The question was at which biaxial strain in the (0001) plane the minimum direct gap of Li2ZnCdP2 (R3m) would come to 1.339 eV, with a tolerance of 0.010 eV. Calculations with rSCAN in GPAW 26.7.0 were used to answer it. The calculations started from crystal structures that had been relaxed with PBEsol. Only the settings -2, -1, 0, +1 and +2 % were accessible to the calculations.

Starting at 0 %, the calculation returned 1.494 eV.
The value was above the target. Since a single run gave no direction, we tried -2 % next, which gave 1.530 eV.
The result moved further from the target, so the search switched direction to +2 %, giving 1.334 eV.
This met the requirement, and no further runs were made.